The goal is an electron affinity of 5.30 eV for ZrS2 (CdI2 type), with a tolerance of 0.01 eV, and the setting we vary is the number of layers. Each run is an r2SCAN+D3(BJ) calculation in VASP. We can only run the calculation at a fixed set of settings, namely 1, 2, 3 and 5 layers.

So first we try 1 layer. That gives 5.24 eV. So the opening run was at the edge of the range, and it gave too low a value. There is no room to go further out, which means every remaining candidate is on one side. We take 2 layers next and get 5.30 eV. This is close enough to the target of 5.30 eV, and we can stop.